# Locating a wanted mean nearest-neighbour distance among crystals of space group R32

Which of the 11 crystals of space group R32 reaches a mean nearest-neighbour distance of 1.990 Å, within 0.030 Å, follows from calculations with SevenNet-l3i5 in SevenNet, run for one candidate at a time. The table below gives the known mean atomic mass for all candidates.

```
candidate  mean atomic mass (u)
Nb3V3As2                   72.7
BaSc2ZrO6                  41.4
LaYAl2S6                   47.4
AlInSe3                    75.7
LaAl2InO6                  40.4
VMo2N3                     47.5
HgSiO3                     55.3
Ta2VN3                     75.8
LaAl2BiO6                  49.8
Al2PbB2O7                  32.9
LaYAl2O6                   37.8
```

Among crystals of space group R32, a higher mean atomic mass mostly goes with a larger mean nearest-neighbour distance, according to earlier results. The search uses this to choose candidates.

1. The first candidate is BaSc2ZrO6. Its mean nearest-neighbour distance is 2.085 Å.
2. That is too high, so the next candidate has a lower mean atomic mass: LaYAl2O6, with a mean atomic mass of 37.8 u. It gives 2.005 Å.

This matches the target of 1.990 Å, and the search ends after two runs.